## Dependence of the mean nearest-neighbour distance of MgCdS2 (R-3m) on the biaxial strain in the (0001) plane

The question here is which biaxial strain in the (0001) plane gives MgCdS2 (R-3m) a mean nearest-neighbour distance of 2.6532 Å, within 0.0020 Å. It is answered by a series of PBE calculations in VASP. Calculations are available only at the settings -1.5, -0.75, 0, +0.75 and +1.5 %.

The first run, at 0 %, gives 2.6616 Å.

At this stage the value was too high. It is known that stretching a crystal usually moves its atoms apart. The search therefore turned to -0.75 %, and the result was 2.6525 Å. That result is within the tolerance, and the search is complete after two runs.